Selecting from phosphorus-doped crystals by substitution energy

Which of 14 phosphorus-doped crystals has a substitution energy of 6.936 eV, within 0.300 eV? The search answers this by calculating one candidate at a time with HSE06 in the unnamed code. Earlier calculations give the change in volume per atom for every candidate. They are listed below.

```
candidate	crystal structure	defect	change in volume (%)
MgWO4	P2/c	P-doped, cell of 24 atoms	12.87
BaCu6As2	P4/mmm	P-doped, cell of 36 atoms	-0.61
Ti2AlN	P6_3/mmc	P-doped, cell of 32 atoms	3.64
Cd5S4O	I-4m2	P-doped, cell of 30 atoms	0.34
Cu2GeS3	Imm2	P-doped, cell of 30 atoms	0.09
ZrZnN2	P3m1	P-doped, cell of 36 atoms	2.71
LuVO4	I4_1/amd	P-doped, cell of 36 atoms	3.49
Hf5Te4	I4/m	P-doped, cell of 27 atoms	-1.14
Mo3Te4	R-3	P-doped, cell of 28 atoms	-1.29
ZnHg3Se2S2	Pmm2	P-doped, cell of 32 atoms	-0.17
ZnIn2SnAs4	I-42m	P-doped, cell of 32 atoms	-0.68
Sc2O3	C2/m	P-doped, cell of 45 atoms	2.98
LaAsO4	I4_1/a	P-doped, cell of 60 atoms	-0.63
InSb	Cmcm	P-doped, cell of 24 atoms	-1.80
```

Among phosphorus-doped crystals, a larger change in volume per atom mostly goes with a higher substitution energy. The search uses this to pick candidates.

The first candidate is P-doped Cu2GeS3. Its substitution energy comes out as 1.562 eV. Too low a value calls for a larger change in volume per atom. The next candidate is P-doped Ti2AlN, at 3.64 %. The result is 3.396 eV. This is below the target. The next crystal is P-doped MgWO4, whose change in volume per atom of 12.87 % is larger. It gives 6.693 eV. The result matches the target of 6.936 eV within the tolerance. The search ends with this crystal.